**Target mean nearest-neighbour distance in crystals that contain lead: a candidate search**

A mean nearest-neighbour distance of 3.079 Å, with a tolerance of 0.040 Å, is to be found among 13 crystals that contain lead. Each candidate is calculated separately with optB88-vdW in SIESTA.

The known values of mean atomic mass for all candidates are given in the following table.

```
candidate           structure  mean atomic mass (u)
HfPbO3                   P4mm                  86.7
Pb2SeSO6                   Pm                  62.1
CaGeSnPb5O2              Amm2                 129.9
SnPbO3                   Amm2                  74.8
Pb4TeSeS2                P2/m                 137.4
ZnPb2Se3               I4/mmm                 119.4
GePb4C3                  P3m1                 117.2
Sn2Pb4P2O13              Imm2                  63.6
SnPbO3       cubic perovskite                  74.8
NaPb                   P4/mmm                 115.1
RhPb                   P6/mmm                 155.1
TiSnPb2O6              P4/mmm                  67.7
Si3Pb                    Fmm2                  72.9
```

The choice was guided by a trend seen in earlier results for crystals that contain lead: a higher mean atomic mass mostly comes with a larger mean nearest-neighbour distance.

Starting with ZnPb2Se3, a value of 2.702 Å is found. This is too low, so a crystal with a higher mean atomic mass is taken next: Pb4TeSeS2, with a mean atomic mass of 137.4 u. It gives 3.060 Å. With the target of 3.079 Å matched within tolerance, the search ends at this crystal after two runs.